Control of the volume per atom of SiSn (I-4m2) by pressure

Using VASP with r2SCAN, we search for the pressure that brings the volume per atom of SiSn (I-4m2) to 20.6 Å³ within 0.1 Å³. Calculations are available only at 0, 2, 4 and 6 GPa.

The run at 0 GPa returns 21.6 Å³. The result so far is too high. Given that pressure lowers the volume per atom, 4 GPa is run next and yields 20.5 Å³. With this result within tolerance, the search for 20.6 Å³ ends. Between the runs, interpolation gives about 3.64 GPa for exactly 20.6 Å³.